### Dependence of the mean nearest-neighbour distance of TiO2 (C2/m) on strain along [010] under uniaxial stress

We determine the strain along [010] under uniaxial stress at which the mean nearest-neighbour distance of TiO2 (C2/m) reaches 1.850 Å, within 0.001 Å, using PBEsol calculations in GPAW 26.7.0. Calculations are available only at -3, -2, -1 and 0 %.

Starting at 0 %, we obtain 1.854 Å.

The value so far is too high. Since stretching a crystal usually moves its atoms apart, the next run used -1 %, which gave 1.850 Å.

With this, the search for 1.850 Å is complete after two runs.